Dependence of the lattice parameter a of TaWTe2Se2 (P3m1) on the pressure and choice of a working point

The aim of this experiment is to find the pressure at which TaWTe2Se2 (P3m1) has a lattice parameter a of 3.497 Å, with a tolerance of 0.005 Å. The runs use optB88-vdW in CP2K 2026.2. The possible settings for a run are limited to 0, 2, 4 and 8 GPa, so the answer has to be found among these values.

The first run, at 0 GPa, gives 3.550 Å. So far the result is too high. It is known that pressure usually shortens the lattice parameters. The search therefore continues with 2 GPa, and the calculation returns 3.520 Å.

A linear estimate from the last two points puts the target near 3.5 GPa, so the run is made at 4 GPa, the closest setting available, and gives 3.494 Å. With this the target of 3.497 Å is met within the tolerance, and the search is complete.